The goal is the strain along [100] under uniaxial stress at which Ti4CN (I-4m2) has a uniaxial stress of −4.3 GPa, to within 0.8 GPa. Runs use LDA in CP2K 2026.2. Only the settings -2, -1, +1 and +2 % are available for runs.

We start at +2 % and obtain 7.1 GPa.

The current result is too high, and more stretching needs more tensile stress. The search therefore moves to −1 % and obtains −4.2 GPa.

This matches the target of −4.3 GPa within tolerance. The search stops after two runs.